This search goes through 9 crystals that contain selenium to find one with a minimum direct gap of 0.90 eV within 0.05 eV. The calculations use revPBE+D3(BJ) in VASP 6.6.1, one crystal at a time. These calculations start from structures that had previously been relaxed with PBE.

Known values of the mean atomic mass for the candidates are collected in this table.

| candidate | structure | mean atomic mass (u) |
|---|---|---|
| Cd2SeS | C2/m | 83.96 |
| MgCdSeS | R3m | 61.94 |
| Rb5AuSe3 | P-62m | 95.69 |
| Rb5NaSe3 | P-62m | 76.36 |
| Rb5AgSe3 | P-62m | 85.79 |
| Rb5CuSe3 | P-62m | 80.87 |
| MgZnSeS | P3m1 | 50.18 |
| Zn2SeS | R3m | 60.45 |
| Cd2SeS | P3m1 | 83.96 |

Among crystals that contain selenium, a higher mean atomic mass has mostly gone together with a smaller minimum direct gap in earlier results. The search uses this as a guide.

A first calculation, for Rb5NaSe3, yields 1.28 eV. To bring the value down, we go to a higher mean atomic mass. The candidate Rb5AgSe3, at 85.79 u, gives 1.14 eV. This is too high, so a crystal with a higher mean atomic mass is next: Rb5AuSe3, whose mean atomic mass is 95.69 u. It gives 0.88 eV. This crystal therefore meets the requirement, which completes the search.